For Co4NiRh2 (Imm2), I'm looking for the biaxial strain in the (100) plane that gives a density of 10.29 g/cm³ ± 0.02 g/cm³, using PET-OMat-S in UPET 0.3.1. The settings we could run are -2.4, -1.6, -0.8 and 0 %. Nothing in between was computed.

The first calculation, at 0 %, gives 9.96 g/cm³. Stretching a crystal usually lowers its density. Given that the value is too low, -0.8 % is the sensible next setting, and it gives 10.07 g/cm³. The last two runs, joined by a straight line, hit the target at roughly -2.40 %. -2.4 % is the nearest setting I can use, and it gives 10.30 g/cm³. That is within the tolerance, so the search stops here.